Biaxial strain in the (0001) plane required for a given volume per atom of GeC (P3m1)

The task is to determine the biaxial strain in the (0001) plane at which the volume per atom of GeC (P3m1) reaches 11.43 Å³, within 0.06 Å³. This is addressed by calculations with PBEsol in the unnamed code. Calculations are available only at the following settings: -4.5, -3, -1.5 and 0 %.

The starting point is 0 %. The result there is 11.88 Å³. The value so far is too high. Since stretching a crystal usually gives it more volume, the next run uses -1.5 %, which gives 11.57 Å³. The change was in the correct direction but insufficient, so the search continues further to -3 %, where the value is 11.27 Å³. The search ends without a setting that satisfies the tolerance. Between the adjacent settings -3 % and -1.5 % the result crosses 11.43 Å³, but neither value is close enough. Of the two, -1.5 % comes closest with 11.57 Å³. Interpolating linearly, the target would be reached at about -2.2 %.